The question is which strain along [001] under uniaxial stress brings the density of SnPb4Te4Se (Imm2) to 7.47 g/cm³, within 0.01 g/cm³. Each run uses PBE in VASP. Only the settings -1.2, 0, +1.2 and +2.4 % are available for runs.

At 0 %, the result is 7.52 g/cm³.
Because stretching a crystal usually lowers its density, a value that is too high points to +2.4 %. That setting gives 7.41 g/cm³.
The last two runs, joined by a straight line, point to about +1.1 %. +1.2 % is the closest available and gives 7.47 g/cm³.
That meets the target of 7.47 g/cm³ within tolerance. The search stops here, after three runs.